We search 10 crystals of two elements for a density of 9.07 g/cm³, allowing 0.30 g/cm³. The candidates are calculated one after another with PBEsol, using the unnamed code.

Each candidate's mean atomic mass is already available, as the table shows.

| candidate | structure | mean atomic mass (u) |
|---|---|---|
| Ag5Sn | C2 | 109.68 |
| RhRu | P4/mmm | 101.99 |
| Al3Fe2 | I4/mmm | 38.53 |
| V2Ga | I4/mmm | 57.20 |
| YZn2 | cubic Laves | 73.22 |
| Re3W | P4/mmm | 185.62 |
| TiMo3 | P4/mmm | 83.93 |
| WSi2 | P6/mmm | 80.00 |
| Al2Sn | antifluorite | 57.56 |
| Mn4N | Pm-3m | 46.75 |

Among crystals of two elements, a higher mean atomic mass mostly goes with a higher density, according to earlier results. We use this to choose the next candidate.

The search starts with YZn2, which gives 6.65 g/cm³. The result is below the target. We therefore turn to a crystal with a higher mean atomic mass, namely RhRu (101.99 u), and obtain 12.63 g/cm³. The linear estimate from the last two results is a mean atomic mass of about 84.86 u. Of the crystals left, TiMo3, at 83.93 u, is nearest, and it gives 9.13 g/cm³. This crystal meets the target of 9.07 g/cm³ within the tolerance, so it is the one we wanted.